We want the share of Te replaced by Se that brings the volume per atom of BiSb3Te5S (Cm) to 27.492 Å³, allowing 0.200 Å³ either way. Calculations with PBE+D3(BJ) in the unnamed plane-wave code settle this. The workflow supports runs at 0, 40, 60, 80 and 100 % and at no other settings.

At 60 %, the first run gives 28.461 Å³.

We are above the target but do not yet know which way to go, so we also run at 0 %. That gives 30.538 Å³.

A linear estimate based on the last two runs gives about 88 %. The closest available choice is 80 %, which yields 27.455 Å³.

With that, the result is within the tolerance and the search is done.

For reference, here are all the runs described above, in the order we made them.

<table>
<tr><th>share replaced (%)</th><th>volume per atom (Å³)</th></tr>
<tr><td>60</td><td>28.461</td></tr>
<tr><td>0</td><td>30.538</td></tr>
<tr><td>80</td><td>27.455</td></tr>
</table>